Calculations with PBEsol, performed in Quantum ESPRESSO, are used to find the thickness of a film with (100) faces at which Hf2Mo2CN (Cmmm) has a work function of 3.780 eV, allowing a deviation of 0.010 eV. Calculations are available only at the settings 3.5, 7, 10.4 and 13.9 Å.

The initial run is made at 13.9 Å and gives 3.743 eV. The result of the first run, made at an end of the range, is too low. Only settings on one side are left, and 7 Å comes next, giving 3.784 eV. This meets the target of 3.780 eV within the tolerance, and the search concludes after two runs.